For Ge2SnTe3 (P4/mmm), a lattice parameter c of 17.9164 Å is targeted, with a tolerance of 0.0400 Å. The pressure is varied, and each setting is calculated with r2SCAN in VASP. The calculations are available only at the following settings: 0, 2, 4, 6 and 8 GPa.

Starting at 0 GPa, the calculation returns 18.3315 Å. The last result was too high. The correction follows from the fact that pressure usually shortens the lattice parameters. The next run was made at 2 GPa. This gave 18.1043 Å. A linear estimate from the last two results points to about 3.7 GPa. The run at 4 GPa, the closest available setting, gives 17.9115 Å. With this result, the target of 17.9164 Å is met within the tolerance. The search is complete.

The table that follows records each run in the sequence in which it was performed.

| pressure (GPa) | c (Å) |
|---|---|
| 0 | 18.3315 |
| 2 | 18.1043 |
| 4 | 17.9115 |